This search goes through 17 crystals of space group Amm2 to find a bulk modulus of 175.94 GPa within 10.00 GPa. The calculations use PET-OMat-S in UPET, one candidate at a time.

Earlier calculations provide the mean nearest-neighbour distance for every candidate. The following table collects these values.

\begin{tabular}{lr}
\hline
candidate & mean nearest-neighbour distance (Å) \\
\hline
In12FeOs3 & 2.675 \\
TaW2MoP4 & 2.477 \\
Co5Pd & 2.469 \\
K4Li2AsP & 2.916 \\
MgZnCd2Te4 & 2.763 \\
Al2Ga2AsP3 & 2.395 \\
ZrTiVSi3 & 2.639 \\
Ta2Cr3CN4 & 2.096 \\
GaInB6Sb8 & 2.357 \\
Cd3CoSe2S2 & 2.473 \\
FeNi3Si2 & 2.354 \\
ZrNbIr2 & 2.666 \\
Fe4CoNi2Pd & 2.509 \\
In2NiCu2Ag3 & 2.736 \\
W3Mo2N5 & 2.188 \\
MgZnCd2Se4 & 2.565 \\
Fe3CoNi2P3 & 2.214 \\
\hline
\end{tabular}

Earlier results for crystals of space group Amm2 show that those with a larger mean nearest-neighbour distance mostly have a lower bulk modulus. This guides the choice among the candidates.

For GaInB6Sb8, the first candidate, the bulk modulus is 75.09 GPa.

The value lies below the target. The next choice is Ta2Cr3CN4, with a smaller mean nearest-neighbour distance of 2.096 Å. It gives 296.86 GPa.

A linear estimate from the last two results places the target near a mean nearest-neighbour distance of 2.238 Å. The closest remaining candidate is Fe3CoNi2P3, at 2.214 Å, which gives 195.88 GPa.

This result is too high, so the next candidate should have a larger mean nearest-neighbour distance. It is FeNi3Si2, with a mean nearest-neighbour distance of 2.354 Å, and gives 176.15 GPa.

The result agrees with the target of 175.94 GPa within the tolerance. This crystal is the one looked for.